Search among point defects in crystals that contain mercury for a wanted defect formation energy

Of 11 point defects in crystals that contain mercury, which reaches a defect formation energy of 1.50 eV (tolerance 0.10 eV)? Each candidate is calculated in turn with PBEsol in the unnamed code. Earlier calculations give the following maximum shift of a host atom for the candidates.

| candidate | crystal structure | defect | max. shift of a host atom (Å) |
|---|---|---|---|
| Cd5HgS6 | P3m1 | S vacancy (site 2 of 6), cell of 35 atoms | 0.684 |
| ZnCd2Hg2S5 | Cm | Cd-on-Hg antisite (site 1 of 2), cell of 50 atoms | 0.025 |
| Zn3Hg2SeS4 | R3m | Se-on-S antisite (next to 1 Hg and 3 Zn), cell of 30 atoms | 0.118 |
| Cd3HgTe2SeS | Cm | Se vacancy, cell of 31 atoms | 1.977 |
| Li4MgHg2Ge | R3m | Li vacancy (next to 3 Ge, 4 Hg, 4 Li and 3 Mg), cell of 31 atoms | 0.299 |
| ZnHg3Se2S2 | Pmm2 | Se vacancy, cell of 31 atoms | 0.778 |
| GaCuHg2Se4 | I-42m | Cu vacancy, cell of 31 atoms | 0.122 |
| HgSe | I-4m2 | Hg vacancy, −0.75% biaxial strain in the (001) plane, cell of 31 atoms | 0.274 |
| Cd7HgTe2Se6 | Amm2 | Se vacancy (site 4 of 4), cell of 31 atoms | 0.742 |
| In2HgTe4 | I-4 | H interstitial, cell of 36 atoms | 0.388 |
| Zn2CdHg3Se3S3 | P31m | S vacancy (next to 1 Cd and 3 Hg), cell of 35 atoms | 0.695 |

Earlier results for point defects in crystals that contain mercury show that a larger maximum shift of a host atom mostly goes with a higher defect formation energy. This guides the choice of the next candidate.

Run 1: the Se vacancy in Cd3HgTe2SeS. Result 2.01 eV. A smaller maximum shift of a host atom should lower the result. Candidate the Se vacancy in ZnHg3Se2S2 (0.778 Å) gives 1.52 eV. This crystal is the one sought. Search complete.